Among 11 films with (11-20) faces, one is sought whose ionisation energy equals 4.629 eV to within 0.060 eV. Candidates are calculated one by one with PW91 in GPAW 26.7.0. All structures had been relaxed with PBEsol before these calculations. Earlier calculations provide the following band gap for the candidates.

```json
[
  {"candidate": "GeTe(11-20)", "crystal structure": "R3m", "film": "8.3 Å", "band gap (eV)": 0.578},
  {"candidate": "Zn2Si2Sb2AsP(11-20)", "crystal structure": "–", "film": "8 Å, P at the surface", "band gap (eV)": 0.393},
  {"candidate": "Ga2AsP(11-20)", "crystal structure": "R3m", "film": "7.8 Å", "band gap (eV)": 1.151},
  {"candidate": "Si2GeC(11-20)", "crystal structure": "R3m", "film": "3.5 Å", "band gap (eV)": 0.850},
  {"candidate": "ZnHgSeS(11-20)", "crystal structure": "R3m", "film": "8.1 Å", "band gap (eV)": 1.266},
  {"candidate": "Ga2PN(11-20)", "crystal structure": "P3m1", "film": "3.5 Å", "band gap (eV)": 2.316},
  {"candidate": "BaCaF4(11-20)", "crystal structure": "R-3m", "film": "4.1 Å", "band gap (eV)": 5.720},
  {"candidate": "Sc5Al3In2N10(11-20)", "crystal structure": "–", "film": "8 Å, In at the surface", "band gap (eV)": 0.278},
  {"candidate": "TiSiC2(11-20)", "crystal structure": "P3m1", "film": "4.9 Å", "band gap (eV)": 0.439},
  {"candidate": "ZnCdHgSe3(11-20)", "crystal structure": "P3m1", "film": "6.3 Å", "band gap (eV)": 1.299},
  {"candidate": "AlBN2(11-20)", "crystal structure": "P3m1", "film": "8.6 Å", "band gap (eV)": 2.750}
]
```

For films with (11-20) faces, earlier results indicate that the ionisation energy is mostly higher where the band gap is larger. This serves as a guide. The first candidate is BaCaF4(11-20). Its ionisation energy comes out as 6.916 eV. To bring the value down, a candidate with a smaller band gap is taken: ZnHgSeS(11-20), at 1.266 eV. The result is 5.752 eV. This is too high, so a crystal with a smaller band gap is next: Sc5Al3In2N10(11-20), with 0.278 eV. It gives 3.683 eV. A straight line through the two most recent points reaches the target at a band gap of roughly 0.730 eV. The nearest candidate left is Si2GeC(11-20), at 0.850 eV, and its result is 4.919 eV. Joining the last two results by a straight line gives a band gap of about 0.716 eV for the target. GeTe(11-20), whose band gap is 0.578 eV, is the nearest remaining choice and gives 4.647 eV. This crystal fulfils the condition. The search ends after five runs.